Locating the biaxial strain in the (11-20) plane at which ZnSnO3 (R3c) reaches a target band gap

We search for the biaxial strain in the (11-20) plane at which the band gap of ZnSnO3 (R3c) reaches 3.064 eV within 0.030 eV, using HSE06 calculations in VASP 6.6.1. Before computing these values, we optimize the structures with r2SCAN. The available settings are limited to 0, +1, +2 and +3 %.

A first run at 0 % gives a value of 3.136 eV. The result at the extreme setting exceeds the target, which leaves settings on a single side. Of these, +2 % is the next to run, and it returns 2.867 eV. From a straight line through the two most recent runs, the target lies at roughly +0.5 %. At +1 %, the closest available setting, we find 3.004 eV. The target of 3.064 eV falls between the results of the adjacent settings 0 % and +1 %. Both miss the tolerance, so the search finds no suitable setting. The best of the two is +1 %, which gives 3.004 eV, and a straight line between the results meets the target at about +0.5 %.